This search covers 12 crystals that contain arsenic. The target is a minimum direct gap of 2.1 eV, within 0.1 eV, calculated with revPBE+D3(BJ) in CP2K 2026.2 for one candidate at a time.

Earlier calculations give the mean nearest-neighbour distance of each candidate, listed below.

| candidate | structure | mean nearest-neighbour distance (Å) |
|---|---|---|
| Al3In2As3P2 | Imm2 | 2.439 |
| SnPbAs2 | R3m | 2.660 |
| TlAsI4 | Cmmm | 2.948 |
| Ga4InAs5 | I-4m2 | 2.472 |
| Al2GaAs2P | Imm2 | 2.374 |
| As2S3 | C2/m | 2.393 |
| AlGa2As3 | Imm2 | 2.438 |
| Cs4ZnAsP | R3m | 3.075 |
| Al2AsP | P3m1 | 2.369 |
| AlIn2As3 | P3m1 | 2.529 |
| SnPbAsP | R3m | 2.591 |
| Al3AsP2 | P3m1 | 2.354 |

Earlier results for crystals that contain arsenic show that those with a larger mean nearest-neighbour distance mostly have a smaller minimum direct gap. This guides the choice of candidates. First, TlAsI4 is calculated, giving 0.6 eV. This is too low, so a crystal with a smaller mean nearest-neighbour distance is taken next: AlIn2As3, whose mean nearest-neighbour distance is 2.529 Å. It gives 0.3 eV. The result for AlIn2As3 does not follow the rule of thumb and lies further from the target. Factors other than the mean nearest-neighbour distance must matter, so the search is continued. Since the result is too low, Al3AsP2 is chosen next for its smaller mean nearest-neighbour distance of 2.354 Å. The result is 2.6 eV. Drawing a straight line through the two latest results gives a mean nearest-neighbour distance of about 2.392 Å. As2S3, with 2.393 Å, is closest among those left and yields 0.8 eV. Since the result is too low, Al2AsP is chosen next for its smaller mean nearest-neighbour distance of 2.369 Å. The result is 2.1 eV. At 2.1 eV, the result for Al2AsP meets the target of 2.1 eV, and the search ends after five runs.